## Finding a crystal of the required formation energy among crystals that contain sulfur

The question is which of 13 crystals that contain sulfur has a formation energy of -1.3923 eV/atom, to within 0.0600 eV/atom. The formation energy is calculated for one candidate at a time with vdW-DF in SIESTA 5.4.2. Values of volume per atom already calculated for the candidates:

| candidate | volume per atom (Å³) |
|---|---|
| Li4GeS3O (Cmc2_1) | 17.52 |
| NbWS4 (P-6m2) | 20.46 |
| HfS2 (Pca2_1) | 20.62 |
| MgCdSeS (P3m1) | 27.49 |
| ZnCdSeS (P3m1) | 25.81 |
| Li4GeS4 (Cmcm) | 20.10 |
| Zr3HfS8 (P-4m2) | 21.79 |
| CdHgSeS (P3m1) | 29.08 |
| Li8Ge2SO7 (Pm) | 11.57 |
| Li4GeS2O2 (Cmcm) | 15.14 |
| LaSO (Cmce) | 20.66 |
| ZnHg3Se2S2 (P3m1) | 27.73 |
| LaAuS2 (Pnnm) | 27.20 |

Previous results suggest that, for crystals that contain sulfur, the formation energy is mostly higher where the volume per atom is larger. Candidates are picked with this in mind.

1. The first candidate is ZnHg3Se2S2, and its formation energy comes out as -0.4925 eV/atom.
2. As the result is above the target, the next candidate should have a smaller volume per atom. Li4GeS4, at 20.10 Å³, comes out at -1.2052 eV/atom.
3. A straight line through the last two results puts the target at a volume per atom of about 18.10 Å³. Of those left, Li4GeS3O (17.52 Å³) is nearest, and it gives -1.3743 eV/atom.

That matches the target of -1.3923 eV/atom. Search closed after three runs.